We want to find the share of I replaced by Br at which the band gap of Zn2PI (P3m1) comes to 1.3 eV, to within 0.1 eV, using r2SCAN calculations in VASP. We can run the calculation at 0, 33.3, 66.7 and 100 %, but not at settings between these values.

A first run at 33.3 % yields 0.9 eV. Too low, and with one run we do not know in which direction to change the setting. The second run, at 0 %, gives 1.2 eV. That meets the target of 1.3 eV within the tolerance, which ends the search after two runs.